There are 12 films that contain aluminium. We need one with a surface energy of 1.07 J/m² within 0.02 J/m². Each candidate is run separately with EAM in LAMMPS. Earlier runs already give the mean nearest-neighbour distance for all candidates. See the table.

```
candidate,crystal structure,film,mean nearest-neighbour distance (Å)
Al3Ag(001),C2/m,5.0 Å,2.6281
AlNiCu2(11-20),P3m1,6.7 Å,2.5187
Al3CuAg(11-20),P3m1,4.3 Å,2.6075
TiAlCu(11-20),P3m1,6.9 Å,2.6569
Al3Cu4(11-20),R-3m,6.7 Å,2.5385
Al4Ag(100),C2/m,12.3 Å,2.7863
AlNi(10-10),R-3m,7.1 Å,2.4386
Al3Ni(010),Pnma,3.7 Å,2.4228
AlAg8(001),I4/mmm,8.1 Å,2.8415
AlCoAgPt(110),F-43m,4.3 Å,2.5994
Al3Ni2(0001),P-3m1,14.6 Å,2.4306
Al2Ni(100),C2/m,12.8 Å,2.5409
```

Earlier results for films that contain aluminium show that a larger mean nearest-neighbour distance mostly goes with a lower surface energy. This guides the choice. The first run is on AlAg8(001). It gives 0.99 J/m². The value falls short. A crystal with a smaller mean nearest-neighbour distance should help. Al4Ag(100), at 2.7863 Å, gives 1.08 J/m². This is the crystal in question, and the search is done.